We now ask which of 16 crystals that contain sodium has a formation energy of −1.624 eV/atom, within 0.100 eV/atom. The formation energy is calculated with PBEsol in VASP 6.6.1, one candidate at a time. From earlier calculations, the mean nearest-neighbour distance of each candidate is already known. The values are listed below.

| candidate | structure | mean nearest-neighbour distance (Å) |
|---|---|---|
| NaZn2 | cubic Laves | 2.82 |
| NaLaZnCd3P4 | Pm | 2.62 |
| NaLi3C2O6 | C2/m | 1.55 |
| NaCrS2 | R-3m | 2.51 |
| BaNaTa2O6 | P4/mmm | 2.17 |
| Na2ZnSnO4 | C222_1 | 2.03 |
| Na2Li2SO | R3m | 2.27 |
| NaAlF4 | Cmcm | 1.89 |
| Na4VInO6 | Cm | 1.98 |
| K3NaTeSeO6 | P3 | 2.08 |
| Na2GeO2 | P2_12_12_1 | 2.04 |
| NaSc2CuTe4 | P4/mmm | 2.90 |
| K2Na2AsCl | Pmn2_1 | 3.03 |
| Na2CdSiS4 | I-42m | 2.33 |
| KNaTe | P4/nmm | 3.24 |
| Na2PdF4 | P2_1/c | 2.06 |

In earlier results for crystals that contain sodium, crystals whose mean nearest-neighbour distance is larger mostly have a formation energy that is higher. This gives us a reasonable order in which to try the candidates.

1. We start the search with Na2GeO2 and obtain −1.521 eV/atom.
2. The result is above the target. We therefore choose a candidate with a smaller mean nearest-neighbour distance, namely Na4VInO6 at 1.98 Å, and obtain −1.921 eV/atom.
3. The result is below the target. We therefore choose a candidate with a larger mean nearest-neighbour distance, namely Na2ZnSnO4 at 2.03 Å, and obtain −1.606 eV/atom.

With this, the target of −1.624 eV/atom is met, and the search among the crystals ends.